Finding the pressure that gives Mg5Zn3S8 (R3m) a target density

We look for the pressure at which Mg5Zn3S8 (R3m) has a density of 3.764 g/cm³, within 0.020 g/cm³, using MACE-MPA-0 calculations in MACE 0.3.16. Calculations are available only at the following settings: 0, 2.5, 5 and 10 GPa.

The search begins at 5 GPa, with a result of 3.607 g/cm³.

The value so far is too low. Since pressure raises the density, the next run moves to 10 GPa, which gives 3.771 g/cm³.

With this value inside the tolerance, no further runs are needed.

Exactly 3.764 g/cm³ would follow at about 9.79 GPa, interpolated between the runs.